Searching among crystals that contain bismuth for a crystal with a prescribed longitudinal speed of sound

Which of 9 crystals that contain bismuth has a longitudinal speed of sound of 3.70 km/s, to within 0.04 km/s? To answer this, the longitudinal speed of sound is calculated candidate by candidate with PET-OMat-S, using UPET 0.3.1.

The candidates are listed below together with their mean atomic mass, which is known beforehand.

| candidate | mean atomic mass (u) |
|---|---|
| Pt4Bi7Sb (R3) | 197.1 |
| Ni3Sn2Bi2 (Cm) | 118.8 |
| YSc3Pt4Bi4 (P-43m) | 153.3 |
| GaIn3Bi4 (P-43m) | 156.3 |
| Al3BiSbP (P3m1) | 73.8 |
| Lu2BiSb (R-3m) | 170.2 |
| SnBi (rock salt) | 163.8 |
| Bi3N5 (Imm2) | 87.1 |
| AlGaBi2 (R3m) | 128.7 |

Since earlier results for crystals that contain bismuth show a lower longitudinal speed of sound mostly accompanying a higher mean atomic mass, this relation serves as a guide in the search.

For Pt4Bi7Sb, with which the search opens, the result is 2.88 km/s.

To raise the value toward the target, a crystal with a lower mean atomic mass is chosen next: AlGaBi2, at 128.7 u, which gives 3.18 km/s.

This is too low, so the next candidate should have a lower mean atomic mass. We choose Bi3N5, whose mean atomic mass is 87.1 u, and obtain 3.73 km/s.

With this value inside the tolerance, the crystal sought has been found, and the search ends after three runs.